Finding the thickness of a film with (10-10) faces at which ZnS (wurtzite) reaches a target band gap

To answer at which thickness of a film with (10-10) faces the band gap of ZnS (wurtzite) reaches 3.467 eV within 0.004 eV, runs with HSE06@PBE in GPAW are carried out. All calculations start from structures relaxed earlier with PBEsol. Only the settings 6.6, 9.8, 13.1 and 16.4 Å were available for the runs.

With 6.6 Å as the first setting, the result is 3.581 eV. A value that is too high at an end of the range leaves just one direction to go. So the search moves to 9.8 Å. This run gives 3.508 eV. Since the last step did not go far enough, 13.1 Å comes next, giving 3.481 eV. Although the last step moved toward the target, it fell short, and 16.4 Å is tried next, giving 3.470 eV. Since this result is close enough to the target of 3.467 eV, the search ends.

The complete set of runs, arranged in the order in which they were made, is given in the table that follows.

```
thickness (Å)	band gap (eV)
6.6	3.581
9.8	3.508
13.1	3.481
16.4	3.470
```